One candidate at a time, the elastic constant C12 of 11 crystals of space group P3m1 that contain silicon is calculated with MACE-MPA-0 in MACE until one comes to 162 GPa within 6 GPa.

For each candidate, the formation energy from earlier calculations is as follows.

| candidate | formation energy (eV/atom) |
|---|---|
| CdSiTeC | 0.59 |
| CoNiRuSi6 | −0.39 |
| MoSi4C5 | −0.11 |
| NiPdSi | −0.47 |
| V2Ni6Si3Ge | −0.38 |
| NiRu2SiGe2 | −0.20 |
| Si4GeSn | 0.09 |
| CoNiPtSi6 | −0.41 |
| Ni2Pt2MoSi4 | −0.23 |
| Si20Sn3C | 0.12 |
| Si5PbC6 | 0.10 |

Earlier results suggest that, within crystals of space group P3m1 that contain silicon, the elastic constant C12 is mostly lower where the formation energy is higher. This informs the next choice.

Candidate one is CoNiPtSi6: 127 GPa. As the value is below the target, NiPdSi is chosen next for its lower formation energy of −0.47 eV/atom. It yields 161 GPa. The search ends with this crystal, which meets the target after two runs.